Among 13 crystals of space group P-4m2, I wanted one with a maximum zone-centre phonon frequency without LO shift of 241.5 cm⁻¹, to within 20.0 cm⁻¹. The maximum zone-centre phonon frequency without LO shift was calculated with SevenNet-l3i5 in SevenNet for one candidate at a time. Earlier calculations already give the mean nearest-neighbour distance for all candidates. Here they are:

| candidate | mean nearest-neighbour distance (Å) |
|---|---|
| AlGa3Sb2As2 | 2.573 |
| Al3AgAs2Se2 | 2.490 |
| CdCuO2 | 2.047 |
| SiGe2Pb | 2.527 |
| AlGaIn2N4 | 2.015 |
| MnCoPd3Pt3 | 2.751 |
| NbCo3Cu3Os | 2.555 |
| InCuSe2 | 2.500 |
| Ba3Hf3Al2As2 | 2.916 |
| TiTaO4 | 1.986 |
| Zr3Ti3In2C2 | 2.364 |
| Si3Sn | 2.453 |
| In4Sb3As | 2.810 |

I chose the next candidate using a trend from earlier results for crystals of space group P-4m2: where the mean nearest-neighbour distance is larger, the maximum zone-centre phonon frequency without LO shift is mostly lower.

First candidate: SiGe2Pb, with 338.9 cm⁻¹.

Too high. I moved to In4Sb3As, whose mean nearest-neighbour distance is larger at 2.810 Å, and got 189.5 cm⁻¹.

From a linear estimate over the last two runs, the mean nearest-neighbour distance should be about 2.711 Å. The closest remaining candidate is MnCoPd3Pt3 at 2.751 Å, which gives 222.2 cm⁻¹.

This crystal fits the target within the tolerance, and I stopped the search after three runs.